My goal was to find, among 9 crystals of space group C2/m that contain nickel, one whose formation energy comes to -0.23 eV/atom within 0.01 eV/atom. I ran PET-OMat-S calculations in UPET for one candidate at a time. From earlier calculations, the volume per atom of each candidate is already known:

```
candidate  volume per atom (Å³)
Ni5Se8                   17.584
ZrVNi4                   13.046
NiCu2Pt                  12.570
Fe3Ni2                   11.357
Ni5Te8                   21.515
Al3Ni                    14.145
NiWSi4                   14.387
Ni5S8                    15.268
Ni7Pt                    11.473
```

Among crystals of space group C2/m that contain nickel, a larger volume per atom has mostly gone with a lower formation energy in earlier results. I let that steer which candidate to try. The first crystal I calculated was Ni5S8, which gave -0.27 eV/atom. That was too low. I tried Al3Ni next, with a volume per atom of 14.145 Å³, which is smaller, and found -0.24 eV/atom. So this one fits, and I did not need to look further.